Searching crystals of space group P3m1 that contain germanium for a chosen density of states near the Fermi level

Which of 9 crystals of space group P3m1 that contain germanium has a density of states near the Fermi level of 0.286 states/eV per atom, within 0.020 states/eV per atom? We calculate the density of states near the Fermi level with PBEsol in VASP, one candidate at a time. The table below collects the volume per atom of the candidates, taken from earlier calculations.

```
candidate     volume per atom (Å³)
Si3Ge3PbC                   20.464
Ge7C                        19.994
Si3Ge3SnC                   19.796
TaGaGeC                     15.803
MoGeC2                      12.259
GeSn3C2                     19.529
NbGeSnC                     18.167
Pd3Pt2Si3Ge2                16.605
MnFe2CuGe2                  12.004
```

The choice of candidate is guided by earlier results for crystals of space group P3m1 that contain germanium, in which a larger volume per atom mostly came with a lower density of states near the Fermi level.

1. The search starts with Ge7C, which gives 0.144 states/eV per atom.
2. The value falls short of the target, so we go to a smaller volume per atom. For NbGeSnC (volume per atom 18.167 Å³), the result is 0.650 states/eV per atom.
3. From a linear estimate, a volume per atom of about 19.481 Å³ should hit the target. Of the remaining crystals, GeSn3C2 is closest at 19.529 Å³, and its result is 0.265 states/eV per atom.

The search ends without finding the crystal. As the rule guiding the search and the results so far suggest, its volume per atom should be between 18.167 Å³ and 19.529 Å³. No candidate that has not yet been tried lies in this interval. Of the crystals computed, GeSn3C2 gave the closest value, 0.265 states/eV per atom.